## Matching a wanted formation energy within a set of crystals that contain titanium

The task is to find, among 12 crystals that contain titanium, one whose formation energy is −2.8579 eV/atom, within 0.1000 eV/atom. Candidates are calculated one after another with r2SCAN in the unnamed plane-wave code.

Earlier calculations give the following values of volume per atom for the candidates:

| candidate | volume per atom (Å³) |
|---|---|
| Ti2RuMoN2 (Imm2) | 11.6 |
| TiAgRuW (P4mm) | 15.9 |
| TiVGe (P4/nmm) | 15.0 |
| TiTaCN (P-6m2) | 10.7 |
| SrTiO3 (P4mm) | 12.0 |
| TiTa8NbMo2 (P-1) | 17.5 |
| ZrTi2NbSi8 (Amm2) | 15.0 |
| Ti3Ir3SiGe2 (P3) | 15.0 |
| CaTi2SnO6 (P4mm) | 12.7 |
| ZrTiSi3Ge (C222) | 15.8 |
| TiWO4 (Cmmm) | 10.8 |
| BaSrTiNbO6 (P4/nmm) | 12.9 |

For crystals that contain titanium, earlier results show that the formation energy is mostly higher where the volume per atom is larger. We let this guide the search. For TiTa8NbMo2, the first crystal calculated, the formation energy is −0.0520 eV/atom. The value is above the target. A smaller volume per atom is therefore sought, and CaTi2SnO6 (12.7 Å³) is calculated next, giving −2.9116 eV/atom. That matches the target within the tolerance. This crystal is the one we were looking for.